The effective hole mass across crystals that contain aluminium and a match to the target

The question was which of these 14 crystals that contain aluminium reaches an effective hole mass of 1.8 mₑ, give or take 0.1 mₑ. I worked through them one by one with PBE in VASP 6.6.1. The crystal structures I started from were relaxed with PBEsol. From earlier calculations, the band gap of each candidate is already known:

| candidate | band gap (eV) |
|---|---|
| Al6Sb3As2P (Pm) | 0.596 |
| AlGaInN3 (Cc) | 1.725 |
| AlInO3 (R3) | 2.679 |
| Al2Ga3Sb3P2 (Imm2) | 0.385 |
| AlGa7As5P3 (Cm) | 0.974 |
| YAlO3 (Imma) | 4.433 |
| LaAl2BiO6 (P4/nbm) | 2.988 |
| Al2Ga2As3P (Cm) | 1.072 |
| ScAl2InN4 (P3m1) | 1.600 |
| Al3InO6 (R32) | 3.756 |
| Sc3Al2InN6 (C2/m) | 0.834 |
| MgZrAl2O6 (P4/mmm) | 1.987 |
| Al4GaSbAs4 (R3m) | 0.515 |
| AlGaCdS4 (I-4) | 2.491 |

From what we already know about crystals that contain aluminium, a larger effective hole mass usually comes with a larger band gap. That guided the next pick.

1. For ScAl2InN4, my first calculation, I got 0.6 mₑ.
2. As the last result was too low, the search moved to a larger band gap and took Al3InO6 (3.756 eV), giving 1.8 mₑ.

Al3InO6 comes out at 1.8 mₑ, so the search ended there, after two runs in all.